The question is which of 10 crystals of space group C2/c has a band gap of 4.797 eV. A tolerance of 0.200 eV is allowed. Each candidate is calculated one at a time with GLLB-SC in GPAW. Before these calculations, the structures had been relaxed with PBE. The table below lists the known mean atomic mass of each candidate.

| candidate | mean atomic mass (u) |
|---|---|
| Ca3In2N4 | 45 |
| Zn3P2O8 | 30 |
| Li2CO3 | 12 |
| Mg3Al2N4 | 20 |
| MgSiO3 | 20 |
| Li6Hf2O7 | 34 |
| BaS2 | 67 |
| Ca3Al2N4 | 26 |
| Ca3Ga2N4 | 35 |
| Zn2As3I | 80 |

Among crystals of space group C2/c, a higher mean atomic mass mostly goes with a smaller band gap. Earlier results show this. We use it to pick the next candidate.

The search begins with Zn2As3I. It gives 1.566 eV.

Too low. The next candidate needs a lower mean atomic mass. We take Ca3In2N4, at 45 u. The result is 2.079 eV.

The value falls short of the target. We pick a lower mean atomic mass. Mg3Al2N4 has 20 u and yields 4.775 eV.

This crystal is the one we were looking for. The search ends.